The question is which of 9 crystals of space group P-3m1 has a band gap of 4.94 eV, within 0.20 eV. The band gap is calculated with r2SCAN+D4 in VASP 6.6.1, one candidate at a time. The mean nearest-neighbour distance of each candidate is known from earlier calculations and is listed in the following table.

| candidate | mean nearest-neighbour distance (Å) |
|---|---|
| Bi2Te | 3.102 |
| SrMg2As2 | 2.771 |
| BaMg2As2 | 2.822 |
| CaMg2As2 | 2.720 |
| Pr2O3 | 2.374 |
| Mg3H4O5 | 1.334 |
| Cd3H4O5 | 1.418 |
| La2O3 | 2.430 |
| BiSe | 2.926 |

For crystals of space group P-3m1, earlier calculations indicate that the band gap is mostly smaller where the mean nearest-neighbour distance is larger. The search made use of this.

The first candidate is SrMg2As2, whose band gap comes out as 1.71 eV.

As the value is below the target, Mg3H4O5 is chosen next for its smaller mean nearest-neighbour distance of 1.334 Å, and it gives 4.82 eV.

The calculation for Mg3H4O5 yields 4.82 eV, in agreement with the target of 4.94 eV.